For Li2TaSbO6 (R3), the minimum direct gap should come to 3.397 eV, within 0.020 eV. Calculations with PBE in Quantum ESPRESSO determine the pressure needed. Calculations are available only at the following settings: 0, 3, 6, 9 and 12 GPa.

The search begins at 0 GPa, with a result of 3.347 eV. Starting at an extreme setting gave a value below the target. The remaining candidates therefore all lie on one side, and 6 GPa is tried next. The result is 3.526 eV. The last two runs, joined by a straight line, point to about 1.7 GPa. The run at 3 GPa, the nearest setting, gives 3.443 eV. No available setting reaches the tolerance. The results for 0 GPa and 3 GPa, which are neighbours, lie on either side of the target of 3.397 eV. Choosing the closer one gives 3 GPa with 3.443 eV. On a straight line between them the target lies at about 1.6 GPa.